For Ga2TeSe (P-6m2), runs with MACE-MPA-0+D3(BJ) in MACE search for the pressure that brings the lattice parameter c to 15.859 Å, within 0.050 Å. Sampling is restricted to 0, 2, 4 and 8 GPa, with nothing in between.

First run: 8 GPa, giving 15.264 Å.

So far the result is too low. Because pressure usually shortens the lattice parameters, the search turns to 4 GPa. The run there gives 15.620 Å.

A straight line through the last two runs reaches the target at about 1.3 GPa. The nearest available setting, 2 GPa, gives 15.849 Å.

This falls within the tolerance, so the search for 15.859 Å ends with three runs.